Searching crystals of four elements for one with a wanted volume per atom

You wanted to know which of the 12 crystals of four elements has a volume per atom of 24.7 Å³, within 0.5 Å³. Since the volume per atom has to be calculated for one candidate at a time, I ran them one after another with PBE+U in VASP 6.6.1.

The mean atomic mass was known beforehand for all candidates, and I have listed it in the table below.

| candidate | structure | mean atomic mass (u) |
|---|---|---|
| Gd3LuMn2Ga6 | C2/m | 98 |
| Gd3Zr2AlSn3 | P6_3/mcm | 115 |
| RbFePbF5 | Imma | 55 |
| BaEuSi4As4 | P4_2mc | 70 |
| Cs2BaV4O12 | P4/mmm | 42 |
| NaMnOF3 | P2_1 | 25 |
| Ba2NiB6O12 | R-3 | 28 |
| SrMn2Sb2O8 | R-3 | 44 |
| Sr4NbFeO8 | Cmmm | 45 |
| Mg2MnCr2O8 | Pmn2_1 | 26 |
| NaCoAsO4 | R-3 | 32 |
| Li2EuSi6O14 | C2 | 24 |

Among crystals of four elements, a higher mean atomic mass has mostly gone with a larger volume per atom in earlier results, which helped decide which candidate to try.

I started with RbFePbF5, whose volume per atom came out at 19.9 Å³.

The value fell short, so I went on to BaEuSi4As4, whose mean atomic mass of 70 u is higher. It came out at 25.0 Å³.

That makes this crystal the one being looked for, and the search stops here.